Which of 11 films that contain boron has a minimum direct gap of 0.4 eV, within 0.1 eV? The minimum direct gap is calculated with PBEsol in Quantum ESPRESSO, one candidate at a time. Known values of the mean nearest-neighbour distance, from earlier calculations:

| candidate | crystal structure | film | mean nearest-neighbour distance (Å) |
|---|---|---|---|
| AlGa2B3N6(010) | Cm | 4.3 Å | 1.58 |
| BN(11-20) | wurtzite | 8.9 Å | 1.51 |
| InBP2(11-20) | R3m | 5.4 Å | 2.07 |
| LaBO3(010) | Pnma | 7.6 Å | 1.57 |
| ZrBN2Cl(100) | I-4m2 | 3.9 Å | 1.65 |
| GaBN2(11-20) | R3m | 8.6 Å | 1.61 |
| Al3B5As2N10(11-20) | – | 7 Å, As at the surface | 1.61 |
| BP(110) | zinc blende | 14.4 Å | 1.94 |
| AlBPN(11-20) | P3m1 | 7.9 Å | 1.71 |
| AlGaB2N4(11-20) | P3m1 | 5.7 Å | 1.55 |
| Al2B3N5(100) | C2 | 9.4 Å | 1.57 |

Earlier results for films that contain boron show that those with a larger mean nearest-neighbour distance mostly have a smaller minimum direct gap. This guides the choice of candidate. Starting with AlGaB2N4(11-20) gives 2.1 eV. Too high. Next comes AlBPN(11-20), with a larger mean nearest-neighbour distance of 1.71 Å. Result: 1.7 eV. Above the target. BP(110) has a larger mean nearest-neighbour distance, 1.94 Å, and gives 1.3 eV. Since the value is too high, InBP2(11-20) is tried next for its larger mean nearest-neighbour distance of 2.07 Å. It gives 0.4 eV. This crystal meets the target of 0.4 eV, and the search ends after four runs.